**Finding the strain along [0001] under uniaxial stress that gives Mn2CdTe3 (P-6m2) a chosen uniaxial stress**

The task is to find the strain along [0001] under uniaxial stress at which the uniaxial stress of Mn2CdTe3 (P-6m2) reaches -0.630 GPa, within 0.070 GPa. Calculations with MACE-MPA-0 in MACE answer it. Only -2, -1, +1 and +2 % can be used. Other settings are not available for runs.

The first run is at +2 %. It gives 0.770 GPa.
The value so far is too high. It is known that more stretching needs more tensile stress. The next setting is therefore +1 %. It gives 0.362 GPa.
The last two runs suggest, on a straight line, a setting of about -1.4 %. The nearest available one is -1 %. At -1 %, the value is -0.319 GPa.
The last two runs define a straight line. It meets the target near -1.9 %. The run is made at -2 %, the nearest setting, and gives -0.596 GPa.
The result meets the target of -0.630 GPa within the tolerance. The search stops after four runs.